This section determines the strain along [010] under uniaxial stress that brings the mean nearest-neighbour distance of HfTaMoC3 (C2/c) to 2.211 Å within 0.001 Å. The calculations use PET-MAD-S 1.6 in UPET. The calculations cover only the settings -2, -1, 0, +1 and +2 %.

We start the search at +1 %, which gives 2.216 Å. So far the value is too high. Given that stretching a crystal usually moves its atoms apart, the search turns to 0 %, where the calculation yields 2.214 Å. We continue in the same direction, since the last step does not go far enough, and run at -1 %. This gives 2.211 Å. This meets the target 2.211 Å within the tolerance and ends the search after three runs.

All runs from the preceding discussion appear in the table below in the order of their execution.

| strain (%) | mean nearest-neighbour distance (Å) |
|---|---|
| 1 | 2.216 |
| 0 | 2.214 |
| -1 | 2.211 |